Using PET-MAD-S 1.6 in UPET 0.3.1, I calculate the elastic constant C12 of one candidate at a time until one of 8 crystals that contain gallium reaches 154.91 GPa, within 3.00 GPa. For each candidate, the volume per atom is known from earlier calculations and is given here.

| candidate | structure | volume per atom (Å³) |
|---|---|---|
| GaInS3 | R32 | 20.17 |
| GaSb | rock salt | 23.63 |
| LiGa | Fd-3m | 14.75 |
| YGaIn2O6 | R3 | 12.23 |
| Ga2TeSe2 | I4_1md | 28.98 |
| Al3Ga3Sb5P | P3m1 | 27.61 |
| Ga2CuSbS2 | I-4m2 | 21.94 |
| GaIn2Sb2As | P3m1 | 30.76 |

Earlier results for crystals that contain gallium show that those with a larger volume per atom mostly have a lower elastic constant C12. I use this to guide my choice.

1. I start with GaSb, whose elastic constant C12 comes out as 14.60 GPa.
2. To bring the value up, I go to a crystal with a smaller volume per atom: LiGa (14.75 Å³). It gives 35.10 GPa.
3. The value falls short of the target, so I move to YGaIn2O6, whose volume per atom of 12.23 Å³ is smaller. The calculation gives 155.21 GPa.

This crystal meets the requirement, so no further candidates need to be checked.